At which pressure does the volume per atom of InAgSe2 (I-42d) reach 25.018 Å³, within 0.100 Å³? We answered this with calculations using PBEsol in Quantum ESPRESSO. Calculations are available only at 0, 1.5, 3 and 6 GPa, so the answer is limited to these settings.

Starting at 0 GPa, we obtain 27.262 Å³. It is known that pressure lowers the volume per atom. As the value so far is too high, the search turned to 3 GPa, where the result was 25.965 Å³. By a linear estimate from the last two results the target lies near 5.2 GPa, so the next run was at 6 GPa, the closest available, giving 24.957 Å³. That is close enough to the target, 25.018 Å³, and the search stops here after three runs.